# Determination of the pressure required for a target maximum zone-centre phonon frequency without LO shift in GaCuO2 (R-3m)

The maximum zone-centre phonon frequency without LO shift of GaCuO2 (R-3m) was calculated with UPET at the PET-OMAD-S level for several values of the pressure, until a value of 721 cm⁻¹ was reached within 3 cm⁻¹. The available settings are restricted to 0, 2.5, 5 and 10 GPa.

The search was started at 2.5 GPa, where 710 cm⁻¹ was found. The first result is below the target, so a second point at 0 GPa was calculated to find the direction of change. A value of 696 cm⁻¹ was obtained.

Linear estimation from the last two runs gives approximately 4.5 GPa. The calculation was therefore performed at 5 GPa, the nearest setting available, and gave 723 cm⁻¹. With this value, the target is reproduced within the tolerance, and the search was terminated.